Screening of crystals of space group P4/mmm for a given density

Task: find which of 10 crystals of space group P4/mmm has a density of 5.743 g/cm³, within 0.200 g/cm³. The density is calculated for one candidate at a time with LDA in VASP. The mean atomic mass is already known for all candidates and is listed as follows.

| candidate | mean atomic mass (u) |
|---|---|
| Al2CoIr | 76.28 |
| NiRu7 | 95.77 |
| Ga2IrRu | 108.18 |
| Mn2Fe5Co3 | 56.59 |
| CaZr2PbO6 | 52.57 |
| ScPb2BiO6 | 76.43 |
| Al4Ni2AgIr | 65.68 |
| Y2Ga8Co | 72.23 |
| CaCdO2 | 46.12 |
| LaScAl2O6 | 33.38 |

For crystals of space group P4/mmm, earlier results link a higher mean atomic mass to a mostly higher density. The next candidate is chosen on that basis.

The search begins with Y2Ga8Co, for which the result is 7.144 g/cm³. The value exceeds the target. Next is Mn2Fe5Co3, which has a lower mean atomic mass (56.59 u). Result: 9.058 g/cm³. Contrary to the guiding rule, Mn2Fe5Co3 is further from the target. Other factors besides mean atomic mass are involved, and the search goes on. Since the result is above target, LaScAl2O6 is chosen for its lower mean atomic mass of 33.38 u. It gives 5.636 g/cm³. LaScAl2O6 meets the target with 5.636 g/cm³, after three runs.